We look for a density of states near the Fermi level of 0.33 states/eV per atom, within 0.04 states/eV per atom, among 9 crystals of space group I-42m. One crystal is calculated at a time. The method is PBE, and the program is CP2K. The input structures had been relaxed with PBEsol. The mean atomic mass is already known for each candidate. It is listed below.

```
candidate   mean atomic mass (u)
BaRu2PbO6                     64
SrCaTa2O6                     59
SrCaRu2O6                     43
MnCu2SnSe4                    77
CaRu2PbO6                     55
Cu3AsSe4                      73
MnAu2GeS4                     81
MnAg2GeTe4                   107
SrRu2PbO6                     59
```

Earlier results for crystals of space group I-42m show a trend. Those with a higher mean atomic mass mostly have a lower density of states near the Fermi level. This trend guides the choice of candidates.

For MnCu2SnSe4, the first candidate, the density of states near the Fermi level is 0.19 states/eV per atom.

The result is below the target. The next candidate should have a lower mean atomic mass. That is Cu3AsSe4, at 73 u, which gives 0.35 states/eV per atom.

This matches the target of 0.33 states/eV per atom within the tolerance. The search ends with this crystal.